For ZrHf2Pb3O9 (P4/mmm), the pressure is varied until the calculated mean nearest-neighbour distance equals 2.175 Å within 0.002 Å. All runs use LDA in VASP. Calculations are available only at the settings 0, 2.5, 5 and 10 GPa.

Starting at 0 GPa, the calculation produces 2.210 Å.

At this stage the value was too high. It is known that pressure usually brings the atoms closer together. The search therefore turned to 5 GPa, and the result was 2.192 Å.

A linear estimate from the last two results places the target near 9.7 GPa. The closest setting that can be used is 10 GPa, and it yields 2.176 Å.

That result is within the tolerance, and the search is complete after three runs.